The work function of films with (11-20) faces that contain tellurium and the search for a prescribed value

The following question is considered: which of 11 films with (11-20) faces that contain tellurium has a work function of 4.782 eV, within 0.040 eV? The work function is obtained with PBEsol in VASP, one candidate after another.

The mean nearest-neighbour distance of each candidate is known from earlier calculations and is listed in the table below.

```
candidate          crystal structure                    film  mean nearest-neighbour distance (Å)
NiTeSe(11-20)                   P3m1                   5.5 Å                                 2.36
In2TeSe(11-20)                  R-3m                   6.4 Å                                 2.88
Pb5TeSe2S2(11-20)               R-3m                   6.5 Å                                 2.83
NiTe(11-20)                        –  8 Å, Te at the surface                                 2.51
ZnCuTe2(11-20)                  P3m1                   8.3 Å                                 2.51
CrAgTe2(11-20)                 P-3m1                   4.2 Å                                 2.68
Sc2Ni2SnTe(11-20)                R3m                   6.4 Å                                 2.54
LuTe(11-20)                NiAs type                  10.0 Å                                 2.91
AlCuTe2(11-20)                  R-3m                   5.9 Å                                 2.69
PtTe(11-20)                     R-3m                   4.0 Å                                 2.48
NiCuTeSe(11-20)                  R3m                   7.3 Å                                 2.37
```

For films with (11-20) faces that contain tellurium, a larger mean nearest-neighbour distance has mostly been found to go with a smaller work function in earlier results, and the choice of the next candidate is guided accordingly.

The search begins with In2TeSe(11-20), and its work function is found to be 4.530 eV. A crystal with a smaller mean nearest-neighbour distance is needed because the last value is too low. The choice falls on Pb5TeSe2S2(11-20) (mean nearest-neighbour distance 2.83 Å), which gives 4.306 eV. The result obtained for Pb5TeSe2S2(11-20) does not follow the expected trend and moves away from the target. Hence the mean nearest-neighbour distance is not all that counts, and additional candidates are calculated. Since the value falls short of the target, a candidate with a smaller mean nearest-neighbour distance is chosen, namely CrAgTe2(11-20) (2.68 Å). The calculation yields 4.760 eV. The result lies within the tolerance of the target, so this is the crystal that was looked for, and the search is concluded after three runs.